Which strain along [11-20] under uniaxial stress gives WS2 (P6_3/mmc) a transverse strain of -0.17 %, to within 0.04 %? We find out by calculating with PBE+D3(BJ) in GPAW. Here the calculations cover -2.4, -1.2, +1.2 and +2.4 % and no other settings.

At -2.4 %, our first calculation gives 0.39 %.

Right now we are too high. Here the physics helps: a crystal that is stretched in one direction usually shrinks across it. That points us to -1.2 %, which gives 0.20 %.

A straight line through the last two runs hits the target at about +1.1 %. The nearest setting we can use is +1.2 %, and it gives -0.20 %.

This one lands close enough to -0.17 %, inside the tolerance, and the search ends.